We search 15 crystals that contain zirconium for a maximum zone-centre phonon frequency without LO shift of 637.54 cm⁻¹, within 30.00 cm⁻¹, running PBEsol in Quantum ESPRESSO 7.5 for one candidate at a time. From earlier calculations, the mean nearest-neighbour distance of each candidate is already known:

```json
[
  {"candidate": "ZrHf3O8", "structure": "P-42m", "mean nearest-neighbour distance (Å)": 2.07},
  {"candidate": "Ca2ZrO4", "structure": "I4/mmm", "mean nearest-neighbour distance (Å)": 2.08},
  {"candidate": "BaSrZr2O6", "structure": "Pmm2", "mean nearest-neighbour distance (Å)": 2.21},
  {"candidate": "ZrNbCN", "structure": "P3m1", "mean nearest-neighbour distance (Å)": 2.23},
  {"candidate": "ZrPN3", "structure": "Amm2", "mean nearest-neighbour distance (Å)": 1.74},
  {"candidate": "Zr2WSi2", "structure": "P4/mbm", "mean nearest-neighbour distance (Å)": 2.55},
  {"candidate": "ZrIr3", "structure": "Cu3Au type", "mean nearest-neighbour distance (Å)": 2.78},
  {"candidate": "ZrAlAu", "structure": "half-Heusler", "mean nearest-neighbour distance (Å)": 2.71},
  {"candidate": "ZrTiPb2O6", "structure": "Pmm2", "mean nearest-neighbour distance (Å)": 2.03},
  {"candidate": "ZrSiS", "structure": "P4/nmm", "mean nearest-neighbour distance (Å)": 2.59},
  {"candidate": "Zr2ZnPd", "structure": "P4/mmm", "mean nearest-neighbour distance (Å)": 2.86},
  {"candidate": "ZrTiGe2O6", "structure": "Fm-3m", "mean nearest-neighbour distance (Å)": 2.11},
  {"candidate": "Zr2CO", "structure": "R-3m", "mean nearest-neighbour distance (Å)": 2.28},
  {"candidate": "ZrRuN2", "structure": "R-3m", "mean nearest-neighbour distance (Å)": 2.17},
  {"candidate": "ZrPb", "structure": "CsCl type", "mean nearest-neighbour distance (Å)": 3.10}
]
```

For crystals that contain zirconium, earlier results show that the maximum zone-centre phonon frequency without LO shift is mostly lower where the mean nearest-neighbour distance is larger. We let this guide the search.

For ZrTiGe2O6, the first crystal calculated, the maximum zone-centre phonon frequency without LO shift is 888.23 cm⁻¹.

The last value is too high. A larger mean nearest-neighbour distance points to Zr2WSi2, at 2.55 Å, which gives 450.88 cm⁻¹.

Drawing a straight line through the two latest results gives a mean nearest-neighbour distance of about 2.36 Å. We take Zr2CO, at 2.28 Å the closest of those left, and get 640.36 cm⁻¹.

The value is within the tolerance, so the search ends with this crystal after three runs.